Which biaxial strain in the (111) plane gives MnNi3 (Cu3Au type) a density of 9.05 g/cm³, within 0.01 g/cm³? Calculations with PBEsol in VASP will tell us. Before guessing, remember that the setting can only be -1, -0.5, 0, +0.5 and +1 %, because those are the runs we are able to do.

Our first run is at +0.5 %, and it returns 8.85 g/cm³. With the value too low, and given that stretching a crystal usually lowers its density, the next setting to try is −0.5 %. It gives 8.98 g/cm³. If the change were linear, the target would be at about −1.04 %. Nearest to that is −1 %, and the run there gives 9.05 g/cm³. So we are within the tolerance of the target and can stop here.